### Tuning the change in volume per atom of CdSnO2 (P4/nmm) by varying the pressure

At which pressure does the change in volume per atom of CdSnO2 (P4/nmm) come to -1.6 %, within 0.2 %? This is found out here by a series of calculations with optB88-vdW, carried out in CP2K. The choice of settings is limited, since a run can be set up only at 0.5, 1, 1.5 and 2 GPa.

At 1.5 GPa, the first run gives -4.4 %.

This value is too low. From a single run it cannot be told in which direction to go, so a second run is made at 1 GPa. It gives -3.2 %.

If a straight line is drawn through the last two results, the target is reached at about 0.33 GPa. The run is made at the nearest available setting, 0.5 GPa, and gives -1.6 %.

The target is therefore met within the tolerance, and the search ends here after three runs.